Which biaxial strain in the (0001) plane gives CuHClF (R3m) the wanted density

To find the biaxial strain in the (0001) plane at which CuHClF (R3m) has a density of 2.945 g/cm³ (within 0.009 g/cm³), I ran r2SCAN+D4 calculations in the unnamed plane-wave code. We can run the calculations at -1, 0, +1 and +2 % and at no other setting.

I started at 0 %, which gives 2.923 g/cm³.

So far the value is too low. The next setting follows from the fact that stretching a crystal usually lowers its density, which points to −1 %. Its result is 2.970 g/cm³.

Settings −1 % and 0 % are neighbours, and their results enclose 2.945 g/cm³. Neither is close enough. The nearest result is 2.923 g/cm³, from 0 %. Drawing a straight line between the two, the target would be reached near −0.5 %.